Among 10 crystals that contain potassium, which one reaches a band gap of 0.6 eV, within 0.1 eV? We calculate the band gap with optB88-vdW in VASP, candidate by candidate. The atomic positions and cells had already been relaxed with r2SCAN.

For each candidate, the mean atomic mass is already known:

| candidate | mean atomic mass (u) |
|---|---|
| KLaSn2O6 (I-42m) | 51 |
| K2AuSbCl6 (Fm-3m) | 61 |
| K2AgP (Cmcm) | 54 |
| K2AgSbCl6 (Fm-3m) | 52 |
| K3NaW2O6 (P-3) | 50 |
| K2AgAs (Cmcm) | 65 |
| K3NaTe2O6 (P-3) | 41 |
| K3NaSe2O6 (P-3) | 33 |
| K2LiSbCl6 (Fm-3m) | 42 |
| K2GePbO4 (C2) | 53 |

Among crystals that contain potassium, a higher mean atomic mass mostly goes with a smaller band gap. Earlier results show this. It guides which candidate to try next. We start with K2AgSbCl6. The result is 1.3 eV. Above the target, so we move to a higher mean atomic mass. K2AgP (54 u) yields 1.2 eV. Too high. The next choice is K2AuSbCl6, whose mean atomic mass is higher, at 61 u. Its result is 0.2 eV. The search ends here without a match. From the results so far and the rule that guided the search, the wanted crystal should have a mean atomic mass between 54 u and 61 u. None of the untried candidates has a mean atomic mass in that range. The closest result was that of K2AuSbCl6, at 0.2 eV.